# Tuning the volume per atom of ZrTi2Pb3O9 (P4/mmm) through the pressure

My goal was a volume per atom of 12.62 Å³ for ZrTi2Pb3O9 (P4/mmm), within 0.02 Å³, by adjusting the pressure. I did the calculations in VASP 6.6.1 at the PBEsol level. I can't choose the setting freely. The runs can be done at 0, 1.5, 3 and 6 GPa and at no other values.

Starting at 1.5 GPa, I got a value of 12.72 Å³. The last result was too high, and since pressure lowers the volume per atom, 6 GPa was the sensible next setting. That run gave 12.43 Å³. A straight line through the last two runs reaches the target at about 3.1 GPa. The nearest setting I could use was 3 GPa, and it gave 12.62 Å³. This is close enough to 12.62 Å³, and the search ended with that run.

The table below collects the runs described above, in the order in which I made them.

| pressure (GPa) | volume per atom (Å³) |
|---|---|
| 1.5 | 12.72 |
| 6 | 12.43 |
| 3 | 12.62 |